### Which of the crystals of space group Pm reaches the wanted Young's modulus

Out of 12 crystals of space group Pm, one with a Young's modulus of 132 GPa is sought, within 5 GPa. Each candidate is calculated in turn with r2SCAN in VASP 6.6.1.

The table below gives the volume per atom of every candidate, taken from earlier calculations.

```
candidate,volume per atom (Å³)
Al4AsP3,21.06
Al3GaSb3As,27.64
SiGe,21.39
AlGa2BP2N2,13.51
Si7Ge,20.39
AlIn3N4,14.18
AlInSbAs,28.80
Al2GaInSb2As2,27.47
Cd4Te2SeS,31.07
Si7Sn,21.69
Cd4TeSeS2,28.51
In4AsP3,26.39
```

Among crystals of space group Pm, a larger volume per atom mostly goes with a lower Young's modulus, according to earlier results. The search uses this as a guide. The first candidate is Cd4TeSeS2. Its Young's modulus comes out as 43 GPa. Too low. The search moves to a smaller volume per atom and takes Si7Ge (20.39 Å³). Its result is 163 GPa. The last two results, on a straight line, point to a volume per atom of about 22.49 Å³. Among those left, Si7Sn is closest with 21.69 Å³. Its result is 146 GPa. The value lies above the target, so the next candidate needs a larger volume per atom. In4AsP3, with 26.39 Å³, gives 84 GPa. No match was found. Judging by the results so far and the rule behind the search, the volume per atom of the wanted crystal should lie between 21.69 Å³ and 26.39 Å³. No candidate left to try has a volume per atom in that interval. The closest was Si7Sn, at 146 GPa.